### Tuning the mean nearest-neighbour distance of Sc4AlN5 (C2/m) through the biaxial strain in the (010) plane

The question was at which biaxial strain in the (010) plane the mean nearest-neighbour distance of Sc4AlN5 (C2/m) reached 2.188 Å, within 0.002 Å. We answered it with PET-OMat-S calculations in UPET. We could run the calculations at -2, -1, 0, +1 and +2 % and at no other settings.

First we tried +2 %. That gave 2.203 Å.

The current value was too high. The next step followed from the fact that stretching a crystal usually moves its atoms apart. We chose 0 %. It gave 2.188 Å. That met the tolerance. The search was over after two runs.